Target: a Debye temperature of 214.92 K, within 10.00 K. The candidates are 9 crystals of space group P4/mmm. We run SevenNet-0 calculations in SevenNet 0.13.0, one crystal after another.

The volume per atom of every candidate is already known from earlier calculations. Here they are.

| candidate | volume per atom (Å³) |
|---|---|
| AlCo2Mo | 12.286 |
| MnPd | 15.284 |
| NaLaSn2O6 | 13.639 |
| MgZrAl2O6 | 9.800 |
| Sr2RuPbO6 | 14.575 |
| MnAl2Ru | 13.426 |
| Ti2Ta2NbIr5 | 15.796 |
| Sr2ScBiO6 | 14.729 |
| BaCaSn2O6 | 14.050 |

We pick candidates using earlier results for crystals of space group P4/mmm. In that group, a larger volume per atom mostly means a lower Debye temperature.

The first candidate is MnAl2Ru. Its Debye temperature comes out as 413.74 K. This is too high. So we pick a crystal with a larger volume per atom: Ti2Ta2NbIr5, at 15.796 Å³. It gives 217.97 K. This crystal meets the target of 214.92 K within the tolerance. We stop here, after two runs.